**Identifying a crystal with a given effective electron mass among crystals of four elements**

Which of 11 crystals of four elements has an effective electron mass of 0.36 mₑ, within 0.01 mₑ? The effective electron mass is calculated for one candidate at a time with SCAN in VASP.

For each candidate, the minimum direct gap from earlier calculations is given in the table below.

```
candidate,structure,minimum direct gap (eV)
ZrGe2SnO8,Cmmm,2.4
LaAl2BiO6,P-3m1,2.8
BaHfAs2O8,P-3m1,4.6
BaSrHf2O6,P4/mmm,4.4
Ba2ZrPbO6,P4/mmm,1.2
CsLuCdS3,Cmcm,3.2
ScTaSn2O6,Fm-3m,2.2
HfAl2PbO6,P4/mmm,3.4
Li2InRhO4,P-3m1,0.9
CsGeI2Br,P4/mmm,0.5
BaHfN2O8,P-3m1,3.7
```

The choice of the next candidate follows a tendency seen in earlier results for crystals of four elements, where a larger minimum direct gap mostly goes with a larger effective electron mass. For HfAl2PbO6, the first candidate, the effective electron mass comes out as 0.52 mₑ. With the result above the target, we continue with ScTaSn2O6, whose minimum direct gap is smaller at 2.2 eV. It gives 0.27 mₑ. A linear estimate from the last two results places the target near a minimum direct gap of 2.6 eV. The closest remaining candidate is LaAl2BiO6 (2.8 eV), which yields 0.49 mₑ. A straight line through the last two results puts the target at a minimum direct gap of about 2.4 eV. Of the crystals left, ZrGe2SnO8 comes nearest, with 2.4 eV, and gives 0.32 mₑ. For the wanted crystal, the guiding rule and the computed results point to a minimum direct gap in the range from 2.4 eV to 2.8 eV. None of the candidates not yet tried lies within that range, and so the search stops after the four runs. The nearest value we obtained was 0.32 mₑ, for ZrGe2SnO8.